The aim is to find the thickness of a film with (110) faces at which Fe (bcc) has a net spin moment per atom of 2.617 μB, to within 0.010 μB. Calculations use PBE in FLEUR. We can run the calculation at 4, 6, 8 and 10 Å, but not at any other setting.

The first run, at 10 Å, gives 2.382 μB. Run one was made at the edge of the available settings. Its value was too low, which leaves settings on one side only. Setting 8 Å comes next and gives 2.461 μB. The value moved toward the target without reaching it. At 6 Å, further on, the result is 2.565 μB. Since the last step fell short, we go on to 4 Å, which returns 2.613 μB. That meets the target of 2.617 μB within the tolerance. The search ends after four runs.